At which pressure does the volume per atom of SnPbO3 (cubic perovskite) come to 13.44 Å³, within 0.03 Å³? This was determined from PBEsol calculations performed in GPAW. Runs are available at 0, 2, 4 and 8 GPa and at no other settings.

An initial calculation at 8 GPa returned 12.87 Å³. It is known that pressure lowers the volume per atom. With the current value too low, the search moved to 2 GPa, where the result was 13.29 Å³. From a linear estimate through the last two runs, the target should be reached at roughly -0.1 GPa. At 0 GPa, the closest accessible setting, the value was 13.45 Å³. The result is within the tolerance, and no further runs were needed. In total the search took three runs.

The following table gathers every run mentioned in this section, arranged in the order in which each was made.

| pressure (GPa) | volume per atom (Å³) |
|---|---|
| 8 | 12.87 |
| 2 | 13.29 |
| 0 | 13.45 |